Setting the pressure to get the target band gap for SiO2 (P3_121)

To see where the band gap of SiO2 (P3_121) comes to 9.073 eV within 0.030 eV, I varied the pressure and calculated each case with G0W0@PBE in VASP. The structures themselves come from an earlier relaxation with PBE. I can't choose the setting freely. The runs can be done at 0, 3, 6 and 12 GPa and at no other values.

Starting at 12 GPa, I got a value of 9.331 eV. The value from my first run was too high, and that run had used the last setting available in that direction. That left one side only, so I tried 3 GPa and got 8.905 eV.

From a linear estimate based on the last two results, the target should lie near 6.5 GPa. I ran the closest available setting, 6 GPa, and got 9.072 eV. That falls within the tolerance, so I did not need further runs. It took three runs in all.